The aim of this search is to find the biaxial strain in the plane normal to [111] at which the energy above the undeformed crystal of GaP (zinc blende) reaches 16 meV/atom, within 1 meV/atom. The question is answered with r2SCAN calculations in the unnamed code. Only the settings +0.83, +1.25, +2.08 and +2.5 % are available for the runs.

The first calculation, at +1.25 %, gives 4 meV/atom.

The energy rises as the crystal is deformed further, as is known from physics. With the current value too low, this fixes the side on which the next setting lies, and +2.5 % was therefore run. Its result was 16 meV/atom.

With this result the target of 16 meV/atom is met within the tolerance, and the search ends.